The task was to find the pressure at which the lattice parameter a of NbNiSi4 (F222) reached 4.574 Å, within 0.003 Å. This was determined with PBE calculations in VASP 6.6.1. The calculations could be set up at 0, 2, 4, 6 and 8 GPa and at no other settings.

At 0 GPa, the initial run yielded 4.609 Å.

Because pressure usually shortens the lattice parameters, and because the value so far was too high, the search continued with 2 GPa. This run gave 4.591 Å.

A linear estimate from the last two results put the target at about 3.9 GPa. The run was made at 4 GPa, the closest setting, and gave 4.575 Å.

This satisfied the target value, 4.574 Å, within the tolerance. The search was stopped after three runs.